**A wanted isotopically pure lattice thermal conductivity at 300 K for BeS (zinc blende), reached by changing the strain along [111] under uniaxial stress**

Goal: the strain along [111] under uniaxial stress at which the isotopically pure lattice thermal conductivity at 300 K of BeS (zinc blende) reaches 183.32 W/(m K), within 2.00 W/(m K). Calculations use PBEsol in GPAW. The available settings are 0, +0.8, +1.6 and +2.4 %. No others can be run.

Starting point: +2.4 %. Result: 166.34 W/(m K). An extreme setting was used for the first run. The value it gave was too low. The search can only move one way from there. +1.6 % came next. It gave 182.56 W/(m K). +1.6 % gives 182.56 W/(m K), which meets the target. Two runs were needed.